To find the biaxial strain in the (0001) plane for which the density of Mg6TeSeS4 (P3) is 2.694 g/cm³ (within 0.005 g/cm³), I ran a series of PET-OMat-S calculations in UPET 0.3.1. Only -3.6, -2.4, -1.2 and 0 % can be used as settings.

The first run, at 0 %, gives 2.627 g/cm³. The value so far is too low. Since stretching a crystal usually lowers its density, I moved to -2.4 %, which gave 2.696 g/cm³. That is close enough to the target of 2.694 g/cm³, and no further runs were needed. Interpolated between the calculated points, the setting for exactly 2.694 g/cm³ is roughly -2.33 %.